**Finding the thickness of a film with (110) faces that gives HfCo (CsCl type) a chosen maximum atomic spin moment**

The question is this. At what thickness of a film with (110) faces does the maximum atomic spin moment of HfCo (CsCl type) reach 0.531 μB, within 0.040 μB? We answer it with PW91 calculations in SIESTA 5.4.2. Structural relaxation was done first, with PBE, not with the method used for the values here. We can only run the calculations at 4.5, 6.7, 8.9 and 11.2 Å.

The first run is at 6.7 Å. It gives 0.006 μB. The value is below the target. To find out which way to move, we add a run at 8.9 Å. This gives 0.532 μB. The target is met, so the search finishes.